The task is to find the biaxial strain in the (0001) plane at which MgZnO2 (R3m) has a density of 4.289 g/cm³, within 0.010 g/cm³. For this, calculations are made with PBE in VASP 6.6.1. The choice of settings is limited, since a run can be set up only at -4.5, -3, -1.5 and 0 %.

A value of 4.197 g/cm³ is found in the first run, which is made at -1.5 %. The result obtained so far is too low. This can be corrected by using the fact that stretching a crystal usually lowers its density. On that basis -4.5 % is chosen, giving 4.372 g/cm³. A straight line through the last two runs reaches the target at about -3.1 %. The nearest setting available is -3 %, where 4.282 g/cm³ is obtained. This is within the tolerance, so the search is complete.